**The pressure at which GeSn2C (P-4m2) reaches a target volume per atom**

We search for the pressure that sets the volume per atom of GeSn2C (P-4m2) to 21.6 Å³ within 0.1 Å³. Each run uses LDA in SIESTA. Calculations are available only at 0, 2, 4 and 6 GPa.

We begin with 4 GPa, which gives 20.6 Å³. The current result is too low. It is known that pressure lowers the volume per atom. This points to 0 GPa, which yields 21.6 Å³. With this result inside the tolerance, the search stops.